Among 9 crystals of space group Cmce that contain arsenic, one with a volume per atom of 30.7 Å³, within 0.4 Å³, is sought. Calculations use PBE in VASP, one candidate per run.

Mean atomic mass is already known for each candidate:

\begin{tabular}{lr}
\hline
candidate & mean atomic mass (u) \\
\hline
Ba3CrSb2As & 111.78 \\
K2GaNiAs2 & 59.41 \\
Sr3AlAs3 & 73.52 \\
K2GaFeAs2 & 58.93 \\
K2NiPbAs2 & 82.32 \\
Ba3CrAs3 & 98.39 \\
Ti2CoNi2As4 & 63.53 \\
Y3FeAs3 & 78.19 \\
BaSr2VAs3 & 84.04 \\
\hline
\end{tabular}

Among crystals of space group Cmce that contain arsenic, a higher mean atomic mass has mostly gone with a larger volume per atom in earlier results. The search uses this to choose candidates. Y3FeAs3 is calculated first and gives 22.6 Å³. To raise the value, Ba3CrAs3 (mean atomic mass 98.39 u, so higher) is tried: 32.9 Å³. The result is above target. Next is BaSr2VAs3, with a lower mean atomic mass of 84.04 u, giving 30.5 Å³. The target is met within the tolerance, and this crystal ends the search.